The aim is to find the biaxial strain in the (0001) plane for which LaAlO3 (R-3c) has a birefringence of -0.012, with a tolerance of 0.001. Each run is a calculation with PBEsol in Quantum ESPRESSO 7.5. Calculations are available only at the following settings: -4.5, -3, -1.5 and 0 %.

A first calculation at 0 % yields -0.019.

The first run was made at an extreme setting, and the result was below the target. Only one side of the range is left to try. With −1.5 % the value is -0.012. With -0.012 at −1.5 %, the target of -0.012 is met, after two runs.